This search seeks the pressure for which ScAlO3 (I4/mcm) has a lattice parameter c of 7.08 Å, with a tolerance of 0.01 Å. Each run is a MACE-MPA-0+D3(BJ) calculation performed in MACE 0.3.16. Within this study, a crystal can be evaluated at 0, 3, 6 and 12 GPa only.

The search begins at 0 GPa, where the result is 7.15 Å. The result up to this point is too high. Given that pressure usually shortens the lattice parameters, the setting 6 GPa is examined next. It gives 7.12 Å. According to a linear estimate based on the last two runs, the target should be met at about 14.0 GPa. At 12 GPa, the nearest setting that can be used, the result is 7.08 Å. This is within the tolerance around the target, and no further runs are needed. The search required three runs in total.